Among 12 films with (100) faces, which one has an ionisation energy equal to 6.40 eV, to within 0.20 eV? We answer this by calculating the ionisation energy of candidates in turn, using HSE06@PBE in GPAW. It should be borne in mind that the atomic positions and cell shapes come from a prior relaxation with PBEsol.

The table below gives the band gap of each candidate, taken from earlier calculations.

| candidate | crystal structure | film | band gap (eV) |
|---|---|---|---|
| AlGa2InO6(100) | – | 13 Å, Al at the surface | 3.67 |
| CsHF2(100) | I4/mcm | 9.2 Å | 8.34 |
| Al2InP3(100) | I-4m2 | 4.0 Å | 2.61 |
| Ga2AsP(100) | Pmn2_1 | 5.9 Å | 0.86 |
| Ag3PS4(100) | Pmn2_1 | 11.3 Å | 2.93 |
| LiSiNO(100) | Pca2_1 | 13.0 Å | 5.14 |
| AlIn2N3(100) | Cmc2_1 | 5.1 Å | 1.38 |
| LiGaSeS(100) | Pmn2_1 | 9.7 Å | 2.95 |
| GaPO4(100) | I-4 | 4.9 Å | 4.88 |
| BaZrS3(100) | Pnma | 3.5 Å | 1.90 |
| CsSrBr3(100) | Pnma | 12.6 Å | 5.31 |
| IrSbTe(100) | Pca2_1 | 6.4 Å | 0.79 |

Earlier results for films with (100) faces show that those with a larger band gap mostly have a higher ionisation energy. We use this to guide the choice.

1. For the first candidate, LiSiNO(100), we obtain an ionisation energy of 7.03 eV.
2. The result is above the target. The next candidate should have a smaller band gap, and AlGa2InO6(100), at 3.67 eV, gives 7.88 eV.
3. With AlGa2InO6(100) the value has moved the wrong way, which shows that the band gap is not the only factor. We carry on with the search. To bring the value down, we move to AlIn2N3(100), whose band gap of 1.38 eV is smaller. Its result is 5.59 eV.
4. A straight line through the last two results puts the target at a band gap of about 2.19 eV. Of the candidates left, BaZrS3(100) (1.90 eV) comes nearest, and it gives 5.37 eV.
5. This result for BaZrS3(100) runs against the rule of thumb, showing that other things besides the band gap matter. The search continues. Since the value is too low, we choose LiGaSeS(100), with a larger band gap of 2.95 eV, and obtain 6.42 eV.

With this result we have found the crystal sought, and the search ends.